For LaTa2AlS8 (Cm) I looked for the biaxial strain in the (001) plane that gives a volume per atom of 23.9 Å³, accepting a deviation of up to 0.1 Å³. The calculations were done with PET-OMat-S in UPET. For this check, calculations are possible at -3, -2, -1 and 0 % only, and I cannot add intermediate settings.

Starting point: −2 %, with a result of 23.6 Å³. The value so far is too low. Since stretching a crystal usually gives it more volume, I moved to 0 %, which gave 24.2 Å³. From the last two runs, a linear estimate points to about −1.0 %, so I chose −1 % as the nearest available setting. It gives 23.9 Å³. This value is acceptable, and I stopped the search.